Finding the right biaxial strain in the (110) plane for a chosen volume per atom in RhO2 (rutile)

The aim here is to find the biaxial strain in the (110) plane at which RhO2 (rutile) has a volume per atom of 10.12 Å³, give or take 0.03 Å³, using calculations with r2SCAN in the unnamed code. The calculations can only be run at a fixed set of settings, however: -4.5, -3, -1.5 and 0 %.

Starting at 0 %, we obtain 10.35 Å³.

At this point the value is too high. It is well established that stretching a crystal usually gives it more volume, so -1.5 % is the sensible next step. It gives 10.13 Å³. This falls within the tolerance of the target, and the search ends after two runs.